Among 12 crystals of space group Cm, one with a band gap of 1.4 eV to within 0.1 eV was sought. Candidates were calculated one at a time with PBEsol+D3 in SIESTA. All crystal structures were relaxed beforehand with r2SCAN.

Already available for all candidates is the mean atomic mass, as listed here.

| candidate | mean atomic mass (u) |
|---|---|
| Ga3InN4 | 47.50 |
| Mg3ZnCd2Te6 | 94.06 |
| Al2PN | 24.74 |
| La4SeS3O4 | 66.23 |
| Al2GaSb2P | 66.36 |
| GaIn4Sb3As2 | 104.41 |
| AlGa3As3P | 61.49 |
| Al2GaAs2P | 50.75 |
| AlIn6As7 | 88.60 |
| Ga3AlN4 | 36.52 |
| MgZnO2 | 30.42 |
| Zn5HgTe6 | 107.76 |

The choice of candidates was guided by earlier results for crystals of space group Cm, in which those with a higher mean atomic mass mostly show a smaller band gap.

First in line is GaIn4Sb3As2, yielding 0.0 eV. Below target. Next is Al2GaAs2P, chosen for its lower mean atomic mass (50.75 u), with the result 1.4 eV. At 1.4 eV, Al2GaAs2P meets the target, which completes the search after two runs.